The question is at which pressure the lattice parameter c of TiTaNbRu3 (Pmm2) reaches 9.61 Å, within 0.01 Å. I answered it with calculations using PBEsol in the unnamed code. As for the grid, it covers 0, 2, 4 and 8 GPa and nothing in between, since no other settings could be run.

First try: 0 GPa, which gives 9.71 Å.

So far the result is too high, and pressure usually shortens the lattice parameters. That points to 4 GPa, and running it gave 9.65 Å.

The last two results, joined by a straight line, hit the target at roughly 6.7 GPa. So next is 8 GPa, giving 9.58 Å.

Since 4 GPa and 8 GPa are adjacent settings and their results straddle 9.61 Å without either landing within tolerance, there is nothing more to try. The nearest is 8 GPa, giving 9.58 Å. Drawing a straight line between the two gives about 6.3 GPa.